Calculations with rev-vdW-DF2 in VASP are used to find the biaxial strain in the (0001) plane at which the mean nearest-neighbour distance of MoTe2 (P6_3/mmc) equals 2.742 Å to within 0.002 Å. Within this work, runs are possible at 0, +1.5, +3 and +4.5 % and at no other settings.

At 0 %, the first run yields 2.731 Å. It is known that stretching a crystal usually moves its atoms apart. With the present value too low, the next run therefore uses +1.5 %, which yields 2.742 Å. The tolerance is satisfied at this point, which concludes the search.